We calculate the volume per atom of HfCoW (Fmmm) with CHGNet 0.3.0 in the chgnet package at several values of the biaxial strain in the (100) plane until it equals 15.464 Å³ within 0.020 Å³. Only the settings -1.5, -0.75, 0, +0.75 and +1.5 % are available for runs.

The run at 0 % comes out at 15.637 Å³. Because stretching a crystal usually gives it more volume, a value that is too high calls for -0.75 %. Result: 15.543 Å³.

Drawing a straight line through the last two results gives roughly -1.38 %. The closest setting, -1.5 %, yields 15.465 Å³. The target of 15.464 Å³ is met within the tolerance, and the search stops here.

The runs are listed below in the order in which they were made.

```
strain (%)  volume per atom (Å³)
0                         15.637
-0.75                     15.543
-1.5                      15.465
```